Which of 12 films that contain sodium has a surface energy of 0.335 J/m², within 0.030 J/m²? Candidates are calculated one at a time with r2SCAN in the unnamed code. From earlier runs, the mean nearest-neighbour distance of each candidate is as follows.

```
candidate           crystal structure    film  mean nearest-neighbour distance (Å)
NaBiO3(11-20)                     R-3   5.6 Å                                 2.08
NaCdSb(010)                      Pnma  11.8 Å                                 2.96
NaSb(001)                      P2_1/c  11.0 Å                                 3.03
Na2CdSi(110)                    F-43m   4.9 Å                                 2.77
Na3Bi(0001)                  P6_3/mmc   5.6 Å                                 3.28
Na3BiO4(100)                    I-42m  10.5 Å                                 2.08
Na2In3AgS6(010)                  C2/m  11.3 Å                                 2.54
Na2HfZnO4(010)                   C2/m   6.3 Å                                 2.06
Na3VO4(100)                     I-42m  10.0 Å                                 1.90
NaLi2Sc3N3Cl3(010)                 Cm  15.0 Å                                 2.20
NaBiS2(11-20)                    R-3m   4.1 Å                                 2.57
NaMoO2(11-20)                    R-3m   5.6 Å                                 2.05
```

For films that contain sodium, past results show a larger mean nearest-neighbour distance usually together with a lower surface energy. Candidates are picked accordingly.

A first calculation on NaMoO2(11-20) returns 0.926 J/m².

Too high. Next is Na2CdSi(110), which has a larger mean nearest-neighbour distance (2.77 Å), giving 0.315 J/m².

Found it. This crystal meets the tolerance after two runs.